## Screening of crystals that contain barium for a target elastic constant C12

The task is to find, among 12 crystals that contain barium, one whose elastic constant C12 equals 19 GPa within 1 GPa. Each candidate is calculated in turn with UPET at the PET-OMat-S level.

In the following table, the mean nearest-neighbour distance known from earlier calculations is shown for each candidate.

| candidate | structure | mean nearest-neighbour distance (Å) |
|---|---|---|
| BaZrAl6 | P4/mmm | 2.9800 |
| BaPd2AsP | P4mm | 2.6710 |
| BaMg2Bi2 | P-3m1 | 3.1078 |
| BaCaMn2O6 | Fm-3m | 2.1190 |
| BaSrIn4P4 | P-3m1 | 2.7669 |
| CsBa2PCl2 | P-6m2 | 3.3415 |
| BaCaLi2Bi2 | P-3m1 | 3.0906 |
| BaNbMnAs2 | I-4m2 | 2.7504 |
| BaClF | P4/nmm | 2.8772 |
| Ba2TaAlSe6 | P4/mmm | 2.7366 |
| Ba2SrSi6 | P-3m1 | 2.7191 |
| BaHfBiSb | R3m | 3.1109 |

The choice is guided by earlier results for crystals that contain barium, in which the elastic constant C12 is mostly lower where the mean nearest-neighbour distance is larger.

The first crystal calculated is Ba2TaAlSe6, with an elastic constant C12 of 34 GPa. The value exceeds the target. Next, BaZrAl6 is chosen for its larger mean nearest-neighbour distance (2.9800 Å), and 43 GPa is obtained. Contrary to the rule of thumb, the result for BaZrAl6 moved away from the target. The mean nearest-neighbour distance is therefore not a sufficient guide, and the search is continued. As the value lies above the target, CsBa2PCl2 is selected, having a larger mean nearest-neighbour distance of 3.3415 Å. It gives 19 GPa. This is the crystal that was sought, and the search ends after three runs.